Tuning the mean nearest-neighbour distance of Ti3AlN (Pm-3m) by biaxial strain in the (111) plane

The question is at which biaxial strain in the (111) plane the mean nearest-neighbour distance of Ti3AlN (Pm-3m) reaches 2.226 Å, within 0.002 Å. I answer it with PET-OMAD-S calculations in UPET 0.3.1. I can run the calculations only at the following settings: -3, -1.5, 0, +1.5 and +3 %.

The first run, at 0 %, gives 2.212 Å. The result so far is too low. Since stretching a crystal usually moves its atoms apart, I move to +1.5 %, which gives 2.218 Å. A straight line through the last two runs reaches the target at about +3.5 %. The nearest available setting is +3 %, which gives 2.226 Å. That meets the target of 2.226 Å within the tolerance, and the search ends after three runs.